# Choosing the share of Te replaced by Se that gives AgInTe2 (I-42d) a target Debye temperature

The aim is to find the share of Te replaced by Se at which the Debye temperature of AgInTe2 (I-42d) reaches 169.2 K within 0.5 K. Each run uses r2SCAN in VASP. Only the settings 0, 25, 50, 75 and 100 % are available for calculation.

The first run, at 50 %, gives 165.0 K. The result is below the target. A second run at 75 % is needed to find the direction. It gives 169.0 K. The deviation from 169.2 K is within the tolerance. In total, the search took two runs.